To establish the strain along the line at right angles to a shortest lattice vector under uniaxial stress that gives NbS2 (single layer) a maximum zone-centre phonon frequency without LO shift of 385.63 cm⁻¹ (tolerance 0.60 cm⁻¹), a series of PET-OMat-S calculations was performed with UPET. Runs are available at -1, 0, +1 and +2 % and at no other settings.

We began at +1 %, which yielded 377.02 cm⁻¹.

The value is too low, and one point alone does not indicate the direction of the trend. A second run at −1 % gave 385.24 cm⁻¹.

The result is within the tolerance, and no further runs were needed. In total the search took two runs.